**Setting the mean nearest-neighbour distance of InP (zinc blende) by means of biaxial strain in the (001) plane**

The mean nearest-neighbour distance of InP (zinc blende) depends on the biaxial strain in the (001) plane. The aim is a value of 2.578 Å, within 0.002 Å. The runs use PBE in Quantum ESPRESSO. Calculations are available only at -4.5, -3, -1.5 and 0 %.

The search starts at −1.5 %. The result is 2.566 Å. A result that is too low calls for a change of setting. The change is chosen because stretching a crystal usually moves its atoms apart. 0 % is taken next. It yields 2.578 Å. The target of 2.578 Å is reached within the tolerance. The search ends after two runs.